Biaxial strain in the (100) plane as a handle on the volume per atom of Ba2Tl2CuO6 (I4/mmm)

Here's a search for the biaxial strain in the (100) plane at which Ba2Tl2CuO6 (I4/mmm) has a volume per atom of 16.5 Å³ (tolerance 0.1 Å³). All runs are PBE, done in VASP 6.6.1. Keep in mind that runs are only possible at -1.5, 0, +1.5 and +3 %, so the answer has to be one of those settings.

I started at +3 % and got 17.1 Å³. The value so far is too high. Since stretching a crystal usually gives it more volume, the next setting to try is 0 %, which gave 16.5 Å³. This one is inside the tolerance, which ends the search.